The question considered is which of 11 crystals of three elements reaches a volume per atom of 14.7 Å³, with a tolerance of 0.3 Å³. The volume per atom is computed candidate by candidate, with PBEsol in VASP.

The candidates and their known mean atomic mass are as follows.

<table>
<tr><th>candidate</th><th>structure</th><th>mean atomic mass (u)</th></tr>
<tr><td>La2ReO5</td><td>I4/m</td><td>68</td></tr>
<tr><td>LuYAg6</td><td>R-3m</td><td>114</td></tr>
<tr><td>ZnFeTe2</td><td>R3m</td><td>94</td></tr>
<tr><td>GdGaO3</td><td>cubic perovskite</td><td>55</td></tr>
<tr><td>ScTiC2</td><td>R-3m</td><td>29</td></tr>
<tr><td>MnFe2Co</td><td>P4mm</td><td>56</td></tr>
<tr><td>ZnSnS2</td><td>Pmmm</td><td>62</td></tr>
<tr><td>Ti6ZnNi</td><td>Pm-3</td><td>51</td></tr>
<tr><td>TaWMo</td><td>Amm2</td><td>154</td></tr>
<tr><td>TiAlAg6</td><td>Pmm2</td><td>90</td></tr>
<tr><td>InCuAu2</td><td>P4/mmm</td><td>143</td></tr>
</table>

Earlier results for crystals of three elements show that those with a higher mean atomic mass mostly have a larger volume per atom. This guides the choice of the next candidate. Calculated first, MnFe2Co has a volume per atom of 10.9 Å³. Too low, so the search moves to a higher mean atomic mass. TiAlAg6, with 90 u, gives 16.3 Å³. A linear estimate from the last two results places the target near a mean atomic mass of 80 u. The closest remaining candidate is La2ReO5, at 68 u, which yields 14.7 Å³. With this result the target of 14.7 Å³ is met within the tolerance, and this crystal is therefore the answer.